# Screening crystals of space group P-42m for a target density

Calculations with PET-OMat-S in UPET are made one candidate at a time to find which of 12 crystals of space group P-42m has a density of 3.8 g/cm³, within 0.1 g/cm³. Known values of mean atomic mass for all candidates are given below.

| candidate | mean atomic mass (u) |
|---|---|
| NaLi2CuMoSe4 | 56.9 |
| Cd3Cu3P4 | 65.2 |
| Zn5CdP4 | 56.3 |
| Mg3Cd3P4 | 53.4 |
| AlIn7P8 | 67.4 |
| AlIn7N8 | 58.9 |
| Mg3Cd3Sb4 | 89.7 |
| Ta2SiGe4Pb | 111.0 |
| Zn2CdHgTe4 | 119.3 |
| SrLiAl2InP4 | 43.0 |
| MgCdCu4Sn2S8 | 55.3 |
| Mg3Cd3As4 | 71.0 |

Earlier results for crystals of space group P-42m show that a higher mean atomic mass mostly comes with a higher density. This trend guides the choice of candidates.

The first candidate is Cd3Cu3P4, with a calculated density of 5.5 g/cm³. This is above the target, so the next candidate has a lower mean atomic mass: SrLiAl2InP4, with a mean atomic mass of 43.0 u. It gives 3.0 g/cm³. From a straight line through the last two results, the target corresponds to a mean atomic mass of about 50.1 u. The nearest candidate left is Mg3Cd3P4, with 53.4 u. It gives 3.8 g/cm³. This matches the target within the tolerance, so this crystal is the one sought.